Among 14 crystals of space group Cmcm, I looked for one with a mean nearest-neighbour distance of 3.33 Å (within 0.05 Å), calculating the candidates one after another with PET-OMat-S in UPET 0.3.1. The table below gives the mean atomic mass of each candidate, which is already available.

\begin{tabular}{lr}
\hline
candidate & mean atomic mass (u) \\
\hline
SrSi & 57.9 \\
CrB & 31.4 \\
Sb3N5 & 54.4 \\
Li2In & 42.9 \\
ZrCuAgS3 & 59.8 \\
SrPtS2O & 72.6 \\
ZrTi2N3 & 38.2 \\
BaSn & 128.0 \\
Zr3AlN & 62.9 \\
NaHO & 13.3 \\
Y3ReB7 & 48.1 \\
FeNiSi & 47.5 \\
BaFe2S3 & 57.5 \\
SrBi2 & 168.5 \\
\hline
\end{tabular}

Since earlier results for crystals of space group Cmcm show that a higher mean atomic mass mostly comes with a larger mean nearest-neighbour distance, that relation is used to decide which candidate to try.

The search begins with Sb3N5, for which the mean nearest-neighbour distance is 2.08 Å. That is too low, so the next candidate should have a mean atomic mass that is higher: SrBi2, with 168.5 u. It gives 3.36 Å. This is the crystal we were looking for, so the search stops here.